**Finding the strain along [100] under uniaxial stress that sets the band gap of Ga3AlAs4 (Pmm2)**

For Ga3AlAs4 (Pmm2), the band gap should be 1.392 eV, within 0.010 eV. Which strain along [100] under uniaxial stress gives this? HSE06@PBE calculations in GPAW 26.7.0 are used to find out. Before these calculations, the structures were relaxed with PBEsol. Runs are possible only at 0, +1, +2 and +3 %.

We begin at +1 % and get 1.480 eV. The result is too high. To find which way to go, the next run is at +3 %. It gives 1.298 eV. From the last two runs, a straight line puts the target at about +2.0 %. The nearest setting is +2 %. There we get 1.390 eV. This is within the tolerance of the target value. We stop here after three runs.